It was to be found at which pressure the lattice parameter c of Na5LiSe6 (P-62m) comes to 5.39 Å, within 0.01 Å. For this, calculations were run with PBEsol in GPAW. Calculations are restricted to the settings 0, 1.5, 3, 4.5 and 6 GPa, and no others can be run.

The first run, at 0 GPa, gave 5.48 Å. Because the result so far was too high and pressure usually shortens the lattice parameters, 1.5 GPa was chosen next. It gave 5.40 Å. The target of 5.39 Å is met within the tolerance, so no further runs were needed.